# Strain along [0001] under uniaxial stress and the volume per atom of Ti2AlC (P6_3/mmc)

We seek the strain along [0001] under uniaxial stress at which Ti2AlC (P6_3/mmc) has a volume per atom of 13.49 Å³, within 0.02 Å³. The answer comes from HSE06 calculations in the unnamed plane-wave code. The available settings are -2, -1, 0, +1 and +2 %. No others can be used.

We start at 0 %. The result is 13.69 Å³. A value that is too high calls for a change of setting. Since stretching a crystal usually gives it more volume, the change went toward −1 %. This gave 13.59 Å³. The last two runs define a straight line. It meets the target near −2.0 %. The nearest setting we can use is −2 %, which gives 13.50 Å³. The run at −2 % gives 13.50 Å³, close enough to 13.49 Å³. In total, three runs were needed.

Each run is listed in the table below, in sequence.

```
strain (%)  volume per atom (Å³)
0                          13.69
−1                         13.59
−2                         13.50
```